Finding a target transverse speed of sound among crystals that contain zinc

Question: which of 9 crystals that contain zinc has a transverse speed of sound of 4.854 km/s, within 0.060 km/s? Method: vdW-DF-C09 in SIESTA 5.4.2, one candidate per run. The table below gives the known mean atomic mass of every candidate.

```
candidate     structure  mean atomic mass (u)
LaZn          CsCl type                   102
LiZnN      half-Heusler                    29
ZnO            wurtzite                    41
Li2ZnSnS4         I-42m                    41
Zn3CuO4           Pm-3m                    40
Zn2AsI              R3m                    83
Ca4ZnCdN4          Cmmm                    39
ZnCu3O4           Pm-3m                    40
ZnO         zinc blende                    41
```

Earlier data on crystals that contain zinc link the mean atomic mass to the transverse speed of sound. A higher mean atomic mass there mostly means a lower transverse speed of sound. This directs the search.

Zn3CuO4 is calculated first. It gives 3.291 km/s. The result is below the target. The next candidate should have a lower mean atomic mass. LiZnN, at 29 u, gives 4.858 km/s. This crystal is the one sought. The search ends.